The pressure at which the mean nearest-neighbour distance of Si (diamond) reaches 2.320 Å, within 0.002 Å, is sought here by calculations with SevenNet-l3i5 in SevenNet. The settings considered here are restricted to 0, 1.5, 3, 4.5 and 6 GPa.

A first calculation at 4.5 GPa gives 2.332 Å.

It is known that pressure usually brings the atoms closer together. With the current value too high, the calculation was therefore repeated at 6 GPa, which yielded 2.321 Å. The result is therefore sufficiently close to the target of 2.320 Å, and no further runs were needed.